On the choice of pressure that gives BiSbTe3 (R3m) a desired mean nearest-neighbour distance

Calculations with PBEsol in VASP are used to determine the pressure at which BiSbTe3 (R3m) attains a mean nearest-neighbour distance of 3.0424 Å, to within 0.0050 Å. At our disposal are runs at the settings 0, 2, 4, 6 and 8 GPa and at no others, and it is within this set that the answer has to be found.

The first run, at 0 GPa, gives 3.1305 Å. It is known that pressure usually brings the atoms closer together. With the current value too high, this fixes the side on which the search must continue, and the run with 2 GPa returned 3.1011 Å. A linear estimate from the last two results places the target at about 6.0 GPa, so the next run is made at 6 GPa, the closest setting available, and gives 3.0458 Å. This meets the target 3.0424 Å within the tolerance, which concludes the search after three runs.